For WMoSe6 (Pmma), find the pressure at which the mean nearest-neighbour distance comes to 2.3441 Å within 0.0006 Å. Each run is a calculation with PBE+D3(BJ) in VASP 6.6.1. The setting must be one of 0, 0.5, 1 and 2 GPa, as no other runs are possible.

Run one is made at 0 GPa and gives 2.3454 Å. Next step: 1 GPa, chosen because the value is too high and pressure usually brings the atoms closer together. This run gives 2.3384 Å. With the target between the results at 0 GPa and 1 GPa, a setting in between, 0.5 GPa, gives 2.3423 Å. Neither 0 GPa nor 0.5 GPa gives a result within the tolerance, although the target of 2.3441 Å lies between them and no setting exists in between. The nearer one is 0 GPa, which gives 2.3454 Å. Interpolating linearly, the target would be reached at about 0.21 GPa.